To settle which biaxial strain in the (0001) plane yields a volume per atom of 19.05 Å³ for Zr2InC (P6_3/mmc), within 0.07 Å³, a series of MACE-MPA-0 calculations was run in MACE. Runs are available at -3, -1.5, 0, +1.5 and +3 % and at no other settings.

To begin with, a run at 0 % gives 18.36 Å³. So far the result is too low. Physics offers a guide here: stretching a crystal usually gives it more volume. Following that hint, the next run uses +3 % and yields 19.10 Å³. This is within the tolerance of the target value, so no further runs are needed. Judging by interpolation between the runs, exactly 19.05 Å³ lies at around +2.80 %.